PET-MAD-S 1.6 calculations in UPET locate the biaxial strain in the (11-20) plane that gives ZrAlNi (P-62m) a volume per atom of 16.03 Å³, within 0.03 Å³. We can run calculations only at -1, 0, +1 and +2 %.

The first run, at 0 %, gives 15.92 Å³.

The current result is too low, and stretching a crystal usually gives it more volume. The search therefore tries +2 % next and obtains 16.26 Å³.

A linear estimate from the last two results points to roughly +0.6 %, so the next run goes to +1 %, the closest available setting, and returns 16.09 Å³.

The search ends without a match. Settings 0 % and +1 % are neighbours and bracket the target of 16.03 Å³, yet both results fall outside the tolerance. Setting +1 % comes closest with 16.09 Å³. Linear interpolation between the two places the target at about +0.6 %.